**Which biaxial strain in the (100) plane gives MgZn2O3 (Cm) the wanted density**

I looked for the biaxial strain in the (100) plane that brings the density of MgZn2O3 (Cm) to 4.79 g/cm³, within 0.01 g/cm³, using PBEsol in VASP 6.6.1 and trying one setting after another. The settings open to us are -1.2, 0, +1.2 and +2.4 %, and no other values can be run.

My starting point was 0 %, and the result there was 4.74 g/cm³. The value so far was too low, and since stretching a crystal usually lowers its density, the next setting had to lie on the side that corrects this. I chose -1.2 %, which gave 4.79 g/cm³. This run, at -1.2 %, gave 4.79 g/cm³, which is close enough to 4.79 g/cm³, and so two runs were enough.